**Finding the thickness of a film with (11-20) faces that gives Zn4TeS3 (P3m1) a chosen minimum direct gap**

I tried to determine the thickness of a film with (11-20) faces at which Zn4TeS3 (P3m1) reaches a minimum direct gap of 1.66 eV, allowing a deviation of 0.06 eV. All runs were done with PBEsol in VASP. I could only run the calculations at 3.9, 5.9, 7.8 and 9.8 Å.

For a starting point I chose 5.9 Å. This gave 2.20 eV. The value was above the target, but with only one run I did not know in which direction to change the setting. I therefore tried 7.8 Å next and got 2.03 eV. The last step went the right way but not far enough, so I went further on to 9.8 Å. This gave 1.69 eV. The result is within the tolerance, which ended the search after three runs.